For Al5GaAs3P3 (P3m1), the pressure is changed until the minimum direct gap comes to 1.757 eV, within 0.010 eV. Method: PBEsol. Program: SIESTA. The crystal structures come from an earlier relaxation with r2SCAN. Runs are available only at 0, 1, 2 and 4 GPa.

Starting at 0 GPa gives 1.564 eV. Since the first value was too low and came from an end setting, the search can only move one way. It moves to 1 GPa, which gives 1.616 eV.

By a straight line through the last two results, the target lies near 3.7 GPa. So the next run is at 4 GPa. It gives 1.758 eV. That is close enough to 1.757 eV. Search done after three runs.

The table below gives every run described above, in order.

```
pressure (GPa)  minimum direct gap (eV)
0                                 1.564
1                                 1.616
4                                 1.758
```